Search over shear strain between [110] and [001] for the target band gap of GaAs (zinc blende)

For GaAs (zinc blende), the shear strain between [110] and [001] is varied until the band gap equals 0.85 eV within 0.01 eV. Each run is a G0W0@PBE calculation in ABINIT 10.8.3. Structural relaxation was done separately, with PBEsol, prior to these calculations. The set of permitted settings is 0, +1.5, +3 and +4.5 %. Runs outside this set are not possible.

Starting at 0 %, the calculation gives 0.99 eV.
First run at an extreme setting: value too high. Remaining settings are all on one side. Next run: +3 %, result 0.85 eV.
This satisfies the tolerance, so no further runs are needed. Total: two runs.